# Selecting among crystals with the Heusler structure by minimum optical phonon frequency

The aim here is to find which of 8 crystals with the Heusler structure has a minimum optical phonon frequency of 134.9 cm⁻¹ within 4.0 cm⁻¹, calculating the minimum optical phonon frequency with optB88-vdW in VASP for one candidate at a time. Known from earlier work, the mean nearest-neighbour distance of each candidate appears in the table below.

```
candidate  mean nearest-neighbour distance (Å)
Ba2AuAs                                  3.447
AlRu2Mo                                  2.649
TiNbMo2                                  2.767
Mg2AuAs                                  2.905
Ca2AuAs                                  3.125
TaW2Mo                                   2.776
Sr2AuAs                                  3.294
Al2CoPt                                  2.584
```

Among crystals with the Heusler structure, a larger mean nearest-neighbour distance has mostly gone along with a lower minimum optical phonon frequency in earlier results, which served as a guide in this search. Ba2AuAs is taken first, and its minimum optical phonon frequency comes to 59.7 cm⁻¹. As the result falls short of the target, Mg2AuAs, with a smaller mean nearest-neighbour distance of 2.905 Å, is calculated next and gives 56.1 cm⁻¹. The value for Mg2AuAs runs counter to the rule of thumb and moves away from the target, so the mean nearest-neighbour distance alone does not settle the matter, and the search continues. As the result falls short of the target, Al2CoPt, with a smaller mean nearest-neighbour distance of 2.584 Å, is calculated next and gives 156.3 cm⁻¹. A straight line through the last two results puts the target at a mean nearest-neighbour distance of about 2.653 Å. Of the candidates left, AlRu2Mo comes nearest, at 2.649 Å, and it gives 135.8 cm⁻¹. This is the crystal that was sought, and the search ends here.